## Selecting a crystal by bulk modulus among crystals of four elements

The aim is to find, among 11 crystals of four elements, one with a bulk modulus of 155.1 GPa, within 4.0 GPa. Candidates are calculated one at a time with PBE in VASP. Each candidate's volume per atom, known from earlier calculations, is given in the following table.

<table>
<tr><th>candidate</th><th>structure</th><th>volume per atom (Å³)</th></tr>
<tr><td>TaBi2SbO8</td><td>Immm</td><td>14.7</td></tr>
<tr><td>InCuSeS</td><td>Cc</td><td>23.6</td></tr>
<tr><td>Na6IBrO2</td><td>P4/mmm</td><td>20.4</td></tr>
<tr><td>CdHgSeS</td><td>Pmm2</td><td>28.4</td></tr>
<tr><td>Y2TaNbO8</td><td>C2</td><td>12.6</td></tr>
<tr><td>Mg4SnPbO8</td><td>F-43m</td><td>12.0</td></tr>
<tr><td>LaLuSO2</td><td>P3m1</td><td>21.9</td></tr>
<tr><td>Ti2InNi2P</td><td>R3m</td><td>15.7</td></tr>
<tr><td>SnPbPCl</td><td>P2/m</td><td>27.7</td></tr>
<tr><td>MgAlInO4</td><td>R3m</td><td>11.5</td></tr>
<tr><td>Mg2SiSnN4</td><td>I-4</td><td>12.5</td></tr>
</table>

The choice is guided by earlier results for crystals of four elements: those with a larger volume per atom mostly have a lower bulk modulus. Y2TaNbO8 is the first candidate. Its bulk modulus is 142.0 GPa. Since the result is too low, MgAlInO4 is chosen for its smaller volume per atom (11.5 Å³). It gives 157.1 GPa. Here the result falls within the tolerance, identifying this crystal as the one looked for.